Which of 9 crystals that contain tin has a shear modulus of 36.4 GPa, within 4.0 GPa? I calculate the shear modulus candidate by candidate with HSE06 in the unnamed plane-wave code. Known values of the mean nearest-neighbour distance, from earlier calculations, for each candidate:

| candidate | mean nearest-neighbour distance (Å) |
|---|---|
| SnO2 (fluorite) | 2.1856 |
| Si2GeSn3N8 (Cm) | 1.9071 |
| Ba2TiSnO6 (Fm-3m) | 2.1619 |
| RhSn2 (fluorite) | 2.7359 |
| SiGe2Sn3N8 (Cm) | 1.9528 |
| PdSn2 (fluorite) | 2.7989 |
| BaSnO3 (cubic perovskite) | 2.2314 |
| Si3Sn3N8 (Imm2) | 1.8934 |
| Ge3Sn3N8 (Imm2) | 1.9863 |

I guide the choice by a trend seen in earlier results for crystals that contain tin: those with a larger mean nearest-neighbour distance mostly have a lower shear modulus.

My first calculation is for Ge3Sn3N8. It gives 130.0 GPa. Since the result exceeds the target, I choose RhSn2, with a larger mean nearest-neighbour distance of 2.7359 Å. It yields 34.4 GPa. This is the crystal sought. The search is complete.